Using MACE 0.3.16 with MACE-MPA-0+D3(BJ), we determined which thickness of a film with (11-20) faces brings the surface energy of ZnGeN2 (R3m) to 1.57 J/m², allowing a deviation of 0.01 J/m². Runs are available at 4.8, 6.4, 8 and 9.5 Å and at no other settings.

The initial setting of 9.5 Å results in 1.38 J/m². Since the first run was made at an extreme setting and the value obtained was too low, the remaining settings all lie on one side. Of these, 8 Å is the next, and it gives 1.43 J/m². The last step went in the right direction but not far enough, so the next run was made further on, at 4.8 Å. It gives 1.57 J/m². With the target of 1.57 J/m² now matched within the tolerance, the search ends after three runs.